Among 16 films that contain silicon, one with a work function of 4.1 eV to within 0.1 eV is sought. Candidates are calculated one after another, using PBEsol in the unnamed code. The mean nearest-neighbour distance of each candidate is known from earlier calculations and is listed below.

```json
[
  {"candidate": "LaRhSi(001)", "crystal structure": "P2_13", "film": "6.3 Å", "mean nearest-neighbour distance (Å)": 2.453},
  {"candidate": "Co3Ni5Ru2Si20(11-20)", "crystal structure": "–", "film": "9 Å, Ru at the surface", "mean nearest-neighbour distance (Å)": 2.302},
  {"candidate": "NiPdSi2(100)", "crystal structure": "Pmn2_1", "film": "10.2 Å", "mean nearest-neighbour distance (Å)": 2.296},
  {"candidate": "Pd4Si3Ge(001)", "crystal structure": "–", "film": "12 Å, Ge at the surface", "mean nearest-neighbour distance (Å)": 2.421},
  {"candidate": "W3Si4Ge2(010)", "crystal structure": "C2/m", "film": "6.9 Å", "mean nearest-neighbour distance (Å)": 2.533},
  {"candidate": "PdPtSiGe(010)", "crystal structure": "Pmc2_1", "film": "18.3 Å", "mean nearest-neighbour distance (Å)": 2.444},
  {"candidate": "VSi2(11-20)", "crystal structure": "P6_222", "film": "7.5 Å", "mean nearest-neighbour distance (Å)": 2.451},
  {"candidate": "SiGe2C(11-20)", "crystal structure": "P3m1", "film": "5.3 Å", "mean nearest-neighbour distance (Å)": 2.071},
  {"candidate": "WSi2(11-20)", "crystal structure": "P6_222", "film": "7.6 Å", "mean nearest-neighbour distance (Å)": 2.520},
  {"candidate": "ThSi2(110)", "crystal structure": "I4_1/amd", "film": "7.2 Å", "mean nearest-neighbour distance (Å)": 2.606},
  {"candidate": "CaZrCo4Si4(010)", "crystal structure": "C2/m", "film": "5.7 Å", "mean nearest-neighbour distance (Å)": 2.340},
  {"candidate": "TiTaSi2(010)", "crystal structure": "Pmc2_1", "film": "5.0 Å", "mean nearest-neighbour distance (Å)": 2.485},
  {"candidate": "HfTa2Si6(001)", "crystal structure": "C222", "film": "6.6 Å", "mean nearest-neighbour distance (Å)": 2.577},
  {"candidate": "Ni3PtSi4(001)", "crystal structure": "–", "film": "11 Å, Pt at the surface", "mean nearest-neighbour distance (Å)": 2.278},
  {"candidate": "NiRuSi4(101)", "crystal structure": "P4/mmm", "film": "6.4 Å", "mean nearest-neighbour distance (Å)": 2.307},
  {"candidate": "CoPtSi2(100)", "crystal structure": "Pmn2_1", "film": "6.8 Å", "mean nearest-neighbour distance (Å)": 2.258}
]
```

Earlier results for films that contain silicon show that those with a larger mean nearest-neighbour distance mostly have a smaller work function. This guides the choice of candidates.

The first calculation, for PdPtSiGe(010), gives 4.3 eV. With the value too high, the next choice is WSi2(11-20), whose mean nearest-neighbour distance of 2.520 Å is larger. The calculation gives 4.7 eV. For WSi2(11-20), the result departs from the target instead of approaching it. This indicates that the mean nearest-neighbour distance does not account for everything. The search continues nonetheless. Since the value exceeds the target, the search moves to a larger mean nearest-neighbour distance and takes ThSi2(110) (2.606 Å). Its result is 3.8 eV. A linear estimate from the last two results puts the target near a mean nearest-neighbour distance of 2.577 Å. The nearest remaining candidate is HfTa2Si6(001) (2.577 Å), which yields 4.2 eV. This lies within the tolerance, which identifies this crystal as the one sought.